At which strain along [100] under uniaxial stress does TaVO5 (P2_1/m) attain a volume per atom of 12.779 Å³ (tolerance 0.009 Å³)? This is addressed with PBEsol calculations performed in VASP. Calculations are available only at the following settings: -1, -0.5, 0, +0.5 and +1 %.

At -1 %, the initial calculation yields 12.733 Å³. The current value is too low. Since stretching a crystal usually gives it more volume, the next run uses 0 % and gives 12.826 Å³.

From a straight line through the last two runs, the target lies at about -0.51 %. The run at -0.5 %, the closest available setting, gives 12.784 Å³. This lies within the tolerance, and the search ends.